At which share of Ge replaced by C does the lattice parameter c of Si3Ge3N8 (Pm) come to 7.51 Å, within 0.04 Å? I answered this with LDA calculations in CP2K 2026.2. The settings are limited to 0, 33.3, 66.7 and 100 %, so any run has to use one of them.

I began with a run at 66.7 % and got 7.24 Å. The result lies below the target, but one run says nothing about the direction, so I added a run at 0 %. That gave 7.76 Å. Drawing a straight line through the last two results, I expected the target near 32 %. The closest setting I could use was 33.3 %, which gave 7.53 Å. Since this lies within the tolerance, no further runs were needed. The search took three runs in total.